The question for this entry: at which pressure does the minimum direct gap of AlInCu2O4 (P2/m) reach 1.515 eV, within 0.005 eV? We answer it with mBJ calculations in VASP 6.6.1. The atomic positions and cell shapes used here were obtained earlier with PBEsol. Runs are possible only at 0, 1.5, 3 and 4.5 GPa.

Our first setting is 4.5 GPa. It gives 1.547 eV. The first run sat at one end of the available range and came out too high, so only settings on one side remain. The next run uses 1.5 GPa and gives 1.478 eV.

Fitting a straight line to the last two runs gives an estimate of about 3.1 GPa. We take 3 GPa, as close as we can get, and obtain 1.514 eV. That meets the target of 1.515 eV within the tolerance, so no further runs are needed.